### Selecting among crystals that contain aluminium by band gap

Which of 13 crystals that contain aluminium has a band gap of 2.537 eV, within 0.100 eV? The band gap is calculated with rSCAN in GPAW, one candidate at a time. The crystal structures had been relaxed with r2SCAN before these calculations.

For all candidates, the mean atomic mass is known in advance:

| candidate | structure | mean atomic mass (u) |
|---|---|---|
| GaAlP2 | P3m1 | 39.66 |
| Nb3AlCu2 | P4/mmm | 72.13 |
| Al2In | CdI2 type | 56.26 |
| Al3Ni2Rh | P4/mmm | 50.21 |
| LaYAl2O6 | I-42m | 37.78 |
| Al2GaAs3 | P3m1 | 58.08 |
| Al2CuPSe2 | I-4m2 | 51.07 |
| NbAlO4 | P-4m2 | 30.65 |
| LuAl2BiO6 | P4/mmm | 53.39 |
| YSc2AlInN5 | Imm2 | 39.07 |
| MnAlRe | I4mm | 89.38 |
| Al3Sb2As | P3m1 | 66.56 |
| Sc2AlIn3N6 | P2/m | 45.45 |

Earlier results for crystals that contain aluminium show that those with a higher mean atomic mass mostly have a smaller band gap. This guides the choice of the next candidate.

1. For the first candidate, YSc2AlInN5, the result is 1.199 eV.
2. Below the target: the next choice is NbAlO4, with a lower mean atomic mass of 30.65 u, giving 2.600 eV.

Its value matches the target of 2.537 eV within the tolerance, so this is the crystal we were looking for.